We seek the share of Ta replaced by Nb that brings the band gap of Ta2O5 (Cmmm) to 1.61 eV, within 0.03 eV, using PBEsol calculations in the unnamed code. Only the settings 0, 25, 50, 75 and 100 % are available for calculation.

First result, at 100 %, is 1.52 eV. Since the first run already sat at an end of the range and came out too low, every remaining candidate lies on one side of it. Next: 75 %. Result: 1.62 eV.

This is close enough to the target, and the search ends here after two runs. Interpolating between the runs gives about 77.5 % for exactly 1.61 eV.